Screening crystals that contain zinc for a target mean nearest-neighbour distance

Among 13 crystals that contain zinc, the one with a mean nearest-neighbour distance of 2.54 Å, within 0.03 Å, was sought by calculating one candidate after another with MACE-MPA-0 in MACE 0.3.16.

Known values of the mean atomic mass for all candidates are collected in the following table.

```
candidate	mean atomic mass (u)
Zn2TeSe (Pmn2_1)	84
HfZn2 (cubic Laves)	103
TiZnO3 (Pna2_1)	32
MnZnSe2 (P-6m2)	70
Zn3Ni10Si3 (Amm2)	54
Ca2ZnO3 (P-3m1)	32
ZnBeCd2Se4 (Pm)	77
TaZn2 (Cmmm)	104
Ca2Zn3O5 (Immm)	36
ZnCdO2 (Pmc2_1)	52
ZnCd2Te3 (P3m1)	112
ZnCdSn2O6 (R3)	51
ZnPbS2 (R-3m)	84
```

Since earlier results for crystals that contain zinc mostly pair a higher mean atomic mass with a larger mean nearest-neighbour distance, candidates were chosen with this in mind. The search begins with ZnBeCd2Se4, which gives a mean nearest-neighbour distance of 2.42 Å. The value is too low, which points to a crystal with a higher mean atomic mass, and Zn2TeSe, whose mean atomic mass is 84 u, yields 2.54 Å. This is the crystal that was sought, and the search ends here.